Searching among crystals of three elements for a target minimum direct gap

We have 14 crystals of three elements and want one with a minimum direct gap of 1.326 eV, give or take 0.100 eV. The minimum direct gap is calculated with PBEsol, using SIESTA, for one crystal at a time. The structures used here had already been relaxed with another method, HSE06. Here are the candidates together with their known mean atomic mass.

| candidate | structure | mean atomic mass (u) |
|---|---|---|
| YVO4 | I4_1/amd | 34.0 |
| TaCd2N3 | C2/m | 74.6 |
| Pb5Te3Se2 | R-3m | 157.7 |
| HfTiO4 | I4_1md | 48.4 |
| LiTaO3 | R3c | 47.2 |
| SrNiO2 | Cmcm | 44.6 |
| LuNbO4 | I4_1/a | 55.3 |
| SrZn2P2 | P-3m1 | 56.1 |
| ScNbO4 | I4_1/a | 33.6 |
| SrCaF4 | P4/mmm | 33.9 |
| ZnSiN2 | Pna2_1 | 30.4 |
| Ge2Bi2O7 | Fd-3m | 61.4 |
| Sr3Al2O6 | I4/mmm | 37.5 |
| Ga2B3N5 | Cm | 24.2 |

We can use what is known about crystals of three elements. In earlier results, those with a higher mean atomic mass mostly had a smaller minimum direct gap, and we choose the next candidate accordingly.

We start with ZnSiN2. Its minimum direct gap is 3.929 eV. Since we are above the target, we move to a higher mean atomic mass. The candidate is Ge2Bi2O7 (61.4 u), and it gives 2.960 eV. The result is above the target, so the next candidate should have a higher mean atomic mass. We take TaCd2N3, whose mean atomic mass is 74.6 u, and get 1.168 eV. After three runs, the search ends without a match. The results so far, together with the rule that guided the search, place the wanted crystal at a mean atomic mass between 61.4 u and 74.6 u, but none of the untried candidates falls in that range. The closest result was that of TaCd2N3, at 1.168 eV.